# Search for a target transverse speed of sound among crystals that contain nitrogen

This section searches 11 crystals that contain nitrogen for one whose transverse speed of sound is 2.8 km/s, within 0.1 km/s. Each candidate is calculated separately with PBEsol in VASP. For each candidate, the volume per atom has been determined in earlier calculations:

```
candidate  structure  volume per atom (Å³)
AlTlPN        Pmc2_1                 18.05
Ti3AlN4        Pm-3m                  9.14
Ta2WCN2         P3m1                 10.58
Hf2NbCN2        I4mm                 11.33
Li2AgN        P4/mmm                 15.62
ScGaIn2N4       R-3m                 11.45
TiW2CN2        P-6m2                  9.95
GaBPN           P3m1                 11.70
TiNb2N3        P-6m2                 10.28
HfGeN2O           Cc                 17.01
Lu3TiN4        Pm-3m                 12.07
```

In selecting candidates, use was made of the observation that crystals that contain nitrogen with a larger volume per atom mostly have a lower transverse speed of sound, according to earlier results.

The search begins with HfGeN2O, which gives 2.4 km/s. The result lies below the target, so Li2AgN, whose volume per atom is smaller at 15.62 Å³, is calculated next. It yields 2.8 km/s. Li2AgN meets the target with 2.8 km/s, after two runs.